### Screening crystals of space group R3m that contain oxygen for a target density

The task is to identify, among 14 crystals of space group R3m that contain oxygen, a crystal whose density equals 5.6 g/cm³ within 0.2 g/cm³. Calculations are performed with PBEsol in VASP for one candidate at a time. The candidates are listed below together with their mean atomic mass, which is known beforehand.

```
candidate	mean atomic mass (u)
Co3Sn2SeO	72.74
Mg2Cu2CO	33.95
LuZnFeO4	51.46
AlInCu3O6	38.95
MgIr4O8	70.86
Mg2SeSO2	31.94
EuO	83.98
Be2SeSO2	26.84
NaMoSO	41.75
InAsO3	47.55
MgSc3ZnAlO8	27.11
HfPbO2	104.42
MgZnCd2O4	47.31
ZrHf2NbO8	55.76
```

Earlier results for crystals of space group R3m that contain oxygen show that those with a higher mean atomic mass mostly also have a higher density, and this guides the choice of the next candidate. The calculation for MgIr4O8, the first candidate, yields 9.7 g/cm³. To bring the value down toward the target, a crystal with a lower mean atomic mass is chosen next: Be2SeSO2, at 26.84 u, which gives 3.8 g/cm³. By a straight line through the last two results, the target lies near a mean atomic mass of 40.27 u. AlInCu3O6 comes closest among the rest (38.95 u) and gives 5.8 g/cm³. With this value inside the tolerance, the crystal sought has been found, and the search ends after three runs.